Control of mean nearest-neighbour distance in B2SbP (R3m) by strain along [0001] under uniaxial stress

We seek the strain along [0001] under uniaxial stress for which the calculated mean nearest-neighbour distance of B2SbP (R3m) equals 2.0094 Å within 0.0020 Å. All runs use PBEsol in Quantum ESPRESSO 7.5. For this question, the available settings are -3, -1.5, 0, +1.5 and +3 % only.

We begin at 0 %, which yields 2.0264 Å. Result so far: too high. Physical basis for the next step: stretching a crystal usually moves its atoms apart. Next setting: -1.5 %, giving 2.0170 Å.

A linear estimate gives about -2.7 %. The next run uses the nearest available setting, -3 %, and yields 2.0081 Å. The result lies within the tolerance of the target value, and the search stops after three runs.